# The pressure needed for a chosen lattice parameter c in TaNi2 (I4/mmm)

The question is at which pressure the lattice parameter c of TaNi2 (I4/mmm) reaches 7.81 Å, within 0.01 Å. We answer it with PBE calculations in Quantum ESPRESSO 7.5. Any run has to use one of 0, 3, 6 and 9 GPa. Settings in between are not available.

Run one, at 0 GPa: 7.90 Å. So far the result is too high. The physics helps here: pressure usually shortens the lattice parameters. Following that, we run 3 GPa and obtain 7.87 Å. A linear estimate through the last two runs points to about 9.0 GPa. We run the nearest setting, 9 GPa, and obtain 7.81 Å. The result matches 7.81 Å within the tolerance, which ends the search after three runs.